**NbAs (I4_1md): the pressure needed for a wanted volume per atom**

At which pressure does the volume per atom of NbAs (I4_1md) reach 17.68 Å³, within 0.03 Å³? I answer this with r2SCAN calculations in the unnamed code. Available settings: -1, 0, 0.9, 4.2 and 5 GPa. Calculations at other settings are not possible.

At 0 GPa, the result is 17.59 Å³. Result so far: too low. It is known that pressure lowers the volume per atom, which points to −1 GPa. That run gives 17.69 Å³. It matches the target of 17.68 Å³ within the tolerance. Search complete. By interpolation, the setting for exactly 17.68 Å³ is about −0.900 GPa.